Calculations with PBEsol in VASP 6.6.1 were used to find the share of Zn replaced by Mg at which the mean nearest-neighbour distance of ZnSiN2 (Pna2_1) came to 1.8149 Å, to within 0.0006 Å. Runs were available for 0, 25, 50, 75 and 100 %, and only for these.

Starting at 100 %, the calculation returned 1.8269 Å. The first run used a setting at one end of the range and gave a value that was too high. The search therefore moved to the only side left and tried 75 %, which gave 1.8238 Å. A linear estimate from the last two runs put the target at about 3 %. The run was made at 0 %, the closest setting available, and gave 1.8147 Å. Since this met the target within the tolerance, the search was complete after three runs.